For NaLiS (half-Heusler) we seek the share of Na replaced by Ag that brings its lattice parameter a to 6.05 Å, allowing a tolerance of 0.01 Å. The calculations are run with PBE in VASP. The calculations can be carried out only at the following settings: 0, 25, 50, 75 and 100 %.

The opening run is made at 100 %, and it returns 6.01 Å.

With the first run made at a limit of the range and its value too low, settings on only one side are left for consideration. 50 % is selected next. The result is 6.10 Å.

A linear estimate from the last two runs puts the target at roughly 78 %. The nearest setting we can use is 75 %, and there the result is 6.05 Å.

We are within the tolerance, so the search is complete.